Here it is shown how one of 10 films that contain arsenic can be found with a maximum atomic spin moment within 0.050 μB of 3.245 μB. Each calculation is made with PBE in the unnamed code and covers a single candidate. From earlier calculations, the density of states near the Fermi level is already available for every candidate. These values are shown below.

```
candidate	crystal structure	film	DOS within 0.2 eV of the Fermi level (states/eV per atom)
AlFe6AsN2(100)	I-42m	5.2 Å	0.975
HfCo2Ni2As2(001)	–	8 Å, Co at the surface	1.035
Mn4Al2SbAs(100)	–	10 Å, As at the surface	0.654
FeMoAs2(100)	Pmn2_1	8.4 Å	0.811
HfFe2Ni2As2(001)	–	8 Å, Fe at the surface	1.012
KFe2As2(101)	I4/mmm	7.2 Å	0.731
Mn2AlAs(100)	P2_1	14.1 Å	0.692
MnCuAs(010)	Pnma	5.5 Å	0.714
TiMnSbAs(11-20)	P3m1	3.7 Å	0.486
Y5Mn5Al3As2(100)	–	10 Å, As at the surface	1.028
```

Among films that contain arsenic, a higher density of states near the Fermi level has mostly been found together with a smaller maximum atomic spin moment in earlier results. The search is guided by this rule.

1. A value of 2.573 μB is obtained for HfFe2Ni2As2(001), the first candidate.
2. The result lies below the target. For this reason FeMoAs2(100) is taken next, as its density of states near the Fermi level is lower (0.811 states/eV per atom). A value of 2.269 μB is obtained.
3. For FeMoAs2(100), the result moved away from the target rather than towards it. It can be seen that density of states near the Fermi level is not the only thing that matters. The search is therefore carried on. A lower density of states near the Fermi level should bring the value up, so TiMnSbAs(11-20) is chosen, with 0.486 states/eV per atom. Its result is 3.605 μB.
4. The result lies above the target. For this reason Mn4Al2SbAs(100) is taken next, as its density of states near the Fermi level is higher (0.654 states/eV per atom). A value of 3.287 μB is obtained.

The target, 3.245 μB, is met within the tolerance, so the search ends with this crystal after four runs.